Minimum direct gap of SiGe3 (R3m) against thickness of a hydrogen-capped film with (11-20) faces, aiming for a target value

We want the thickness of a hydrogen-capped film with (11-20) faces that brings the minimum direct gap of SiGe3 (R3m) to 1.08 eV, give or take 0.03 eV. Calculations with LDA, run in the unnamed plane-wave code, are used to find it. For reference, the available settings are 5.9, 7.9, 9.8 and 11.8 Å, and no others.

We begin at 11.8 Å, which gives 0.82 eV. As the opening run used the end-most setting and the result was too low, the search can only go one way from here. 7.9 Å gave 1.09 eV. This meets the target of 1.08 eV to within the tolerance, and the search ends.